I wanted to know at which biaxial strain in its plane the electron affinity of Sn4TeSe3 (single layer) reaches 3.415 eV, within 0.005 eV. I answered this with calculations using SCAN+rVV10 in VASP 6.6.1. The crystal structures come from an earlier relaxation with HSE06. Calculations are possible at 0, +0.75, +1.5 and +2.25 % only, and at no other setting.

I started at 0 %, which gives 3.363 eV. My first run used a setting at one end of the range, and its value came out too low. That leaves only the settings on one side, so I ran +0.75 % next. It gives 3.370 eV.

The change went the right way but fell short. Going further, to +2.25 %, gives 3.461 eV. A straight line through the two latest runs points to about +1.49 %. The nearest available setting is +1.5 %, where I obtained 3.414 eV. This is within the tolerance, so I ended the search here.

The following table repeats each run described above, in the sequence in which it was made.

```
strain (%)  electron affinity (eV)
0                            3.363
0.75                         3.370
2.25                         3.461
1.5                          3.414
```